Search for a target formation energy among crystals that contain tellurium

I look among 12 crystals that contain tellurium for one with a formation energy of -0.39 eV/atom, to within 0.02 eV/atom. Each candidate is calculated in turn with PBEsol in VASP.

The mean atomic mass of each candidate, known before the search:

| candidate | mean atomic mass (u) |
|---|---|
| MgHg3Te4 (Cm) | 142 |
| Sn6Te2Se3S (Pm) | 103 |
| GeSb2Te4 (R-3m) | 118 |
| SnPb2TeS2 (C2/m) | 121 |
| GaAuTe2 (I4/mcm) | 130 |
| NaTlTe2 (I-4m2) | 121 |
| Al2CdTe2Se2 (P1) | 83 |
| Cd4Hg4TeSe4S3 (R3m) | 112 |
| Al2TeS (P4/mmm) | 53 |
| MgPb4Te3Se2 (I-4m2) | 139 |
| Zn4CdTe5 (I-4m2) | 101 |
| ZnTeO4 (P2/c) | 43 |

In earlier results for crystals that contain tellurium, mean atomic masses and formation energies mostly rise together, a higher mean atomic mass with a higher formation energy. That guides which candidate I try.

1. I begin with NaTlTe2 and get -0.28 eV/atom.
2. Above target, so I go to Cd4Hg4TeSe4S3, with a lower mean atomic mass of 112 u, and get -0.36 eV/atom.
3. A straight line through the last two results puts the target at a mean atomic mass of about 109 u. Of the candidates left, Sn6Te2Se3S is nearest (103 u), and it gives -0.39 eV/atom.

This is the crystal sought. Search finished after three runs.